At what pressure does the mean nearest-neighbour distance of Sn2AsBr (Amm2) reach 2.860 Å, within 0.001 Å? Calculations with rVV10 in Quantum ESPRESSO 7.5 answer the question. The calculations could be run only at 0, 0.5, 1, 1.5 and 2 GPa.

The search begins at 0 GPa, which gives 2.875 Å. So far the value is too high. Physics tells us that pressure usually brings the atoms closer together. That points the search toward 0.5 GPa. The run there gives 2.870 Å. Drawing a straight line through the last two results points to about 1.50 GPa. The closest setting we can use is 1.5 GPa. It gives 2.860 Å. This meets the target closely enough, and the search ends.